Among 10 films with (110) faces that contain sulfur, one with a surface energy of 0.91 J/m², within 0.03 J/m², is sought. The surface energy is calculated for one candidate at a time at the PET-MAD-S 1.6+D3(BJ) level with UPET 0.3.1. The following table lists the candidates together with their mean nearest-neighbour distance, taken from earlier calculations.

| candidate | crystal structure | film | mean nearest-neighbour distance (Å) |
|---|---|---|---|
| GaCuS2(110) | I-42d | 9.5 Å | 2.237 |
| Ba2S3(110) | I4_1md | 4.3 Å | 2.619 |
| BaTiS4(110) | C2/c | 12.7 Å | 2.313 |
| AgGaS2(110) | I-42d | 6.1 Å | 2.279 |
| CuInS2(110) | I-42d | 3.9 Å | 2.304 |
| LaSO(110) | Cmce | 8.1 Å | 2.195 |
| BeS(110) | zinc blende | 5.2 Å | 2.035 |
| Ba2MgSO6(110) | Fm-3m | 11.0 Å | 1.934 |
| CdS(110) | zinc blende | 12.6 Å | 2.487 |
| AlCuS2(110) | I-42d | 3.8 Å | 2.206 |

Among films with (110) faces that contain sulfur, a lower surface energy has mostly been found together with a larger mean nearest-neighbour distance in earlier work. The selection is guided accordingly. The first candidate, Ba2S3(110), yields a surface energy of 0.50 J/m². Since this result is too low, a crystal with a smaller mean nearest-neighbour distance is selected next: BaTiS4(110), with 2.313 Å, which gives 0.40 J/m². Contrary to expectation, the result for BaTiS4(110) departs further from the target. The mean nearest-neighbour distance thus provides only a partial guide, and the search goes on. A smaller mean nearest-neighbour distance is sought next because the value is too low, and BeS(110), with a mean nearest-neighbour distance of 2.035 Å, gives 0.91 J/m². This result is within the tolerance, so this crystal was identified as the one sought.